The question addressed here is what strain along [110] under uniaxial stress gives SrLiGaP2 (I-4m2) a minimum direct gap of 0.943 eV, within 0.004 eV. It is answered by a sequence of PBE calculations in Elk 10.4.9. The crystal structures had been relaxed with PBEsol before these calculations were performed. Calculations are available only at the following settings: -2, -1, 0, +1 and +2 %.

The initial setting is 0 %, and the corresponding result is 0.891 eV. The value is too low, and one run alone does not indicate how the setting should change. A second calculation at +2 % yields 0.859 eV. The change went the wrong way. The setting is therefore moved to the other side, to -2 %, where the result is 0.942 eV. The result is within the tolerance, so no further run is needed. In total, three runs were made.